The aim was to find which of 12 crystals of space group R3m has an elastic constant C12 of 70.76 GPa to within 4.00 GPa. Candidates were calculated one after another with MACE 0.3.16 at the MACE-MPA-0 level. The following table lists the candidates together with their volume per atom, taken from earlier calculations.

| candidate | volume per atom (Å³) |
|---|---|
| Mg2PCl | 25.40 |
| CdCoO2 | 14.42 |
| AgInTe2 | 35.19 |
| Mg2TeS | 28.71 |
| Zr2HfNbN4 | 11.79 |
| MgZn4SeS4 | 21.54 |
| In5P3N2 | 21.93 |
| ZrTaSiN | 14.66 |
| Al4AsP2N | 18.67 |
| Al8As4P3N | 20.33 |
| Al2In5As5P2 | 26.88 |
| ZrCoSi2Ge2 | 16.49 |

Among crystals of space group R3m, a larger volume per atom has been found in earlier results to go mostly with a lower elastic constant C12, and the selection was guided accordingly.

The search was started with ZrCoSi2Ge2, giving 80.63 GPa.

A crystal with a larger volume per atom was required, since the result was too high. For Al4AsP2N, with 18.67 Å³, the calculation yielded 73.18 GPa.

Since this result lies within the tolerance, the search was concluded with this crystal.